# Target mean nearest-neighbour distance for AlIn2AsP2 (P3m1) through adjustment of the pressure

This section describes a search: at which pressure does the mean nearest-neighbour distance of AlIn2AsP2 (P3m1) come to 2.4896 Å, within 0.0010 Å? The calculations were done with MACE-MPA-0, using MACE. Keep in mind that calculations can be run only at 0, 0.5, 1 and 2 GPa, so the answer has to be one of these settings.

A first run at 0 GPa yields 2.4956 Å. The result so far is too high, and pressure usually brings the atoms closer together. On that basis the search continues with 0.5 GPa, which returns 2.4900 Å. That is close enough to the target of 2.4896 Å, and the search stops after two runs.